# Finding the biaxial strain in the (0001) plane at which ScInN2 (P3m1) reaches a target volume per atom

At which biaxial strain in the (0001) plane does the volume per atom of ScInN2 (P3m1) come to 15.046 Å³, within 0.020 Å³? This was determined from PET-OMat-S+D3(BJ) calculations in UPET. Within this study, runs can be made at -1.5, -0.75, 0, +0.75 and +1.5 % and at no other setting.

The first run, at -1.5 %, gives 14.744 Å³. At this stage the result was too low. It is known that stretching a crystal usually gives it more volume, so 0 % was chosen next, giving 14.939 Å³. From a straight line through the two most recent points, the target lies at roughly +0.82 %. At +0.75 %, the closest setting available, we obtain 15.010 Å³. Continuing beyond the previous setting to +1.5 % gives 15.057 Å³. Since this result is within the tolerance, no further runs were needed. In total, the search took four runs. Between the runs, interpolation places 15.046 Å³ at about +1.324 %.